Runs with PET-MAD-S 1.6 in UPET determine at which biaxial strain in the (11-20) plane the density of AgInTe2 (R3m) comes to 5.86 g/cm³, within 0.01 g/cm³. Only the settings -0.8, 0, +0.8 and +1.6 % are accessible to the calculations.

At 0 %, the first run yields 5.81 g/cm³. The value so far is too low. Since stretching a crystal usually lowers its density, the next setting is −0.8 %, which gives 5.86 g/cm³. The result is within tolerance, which ends the search after two runs.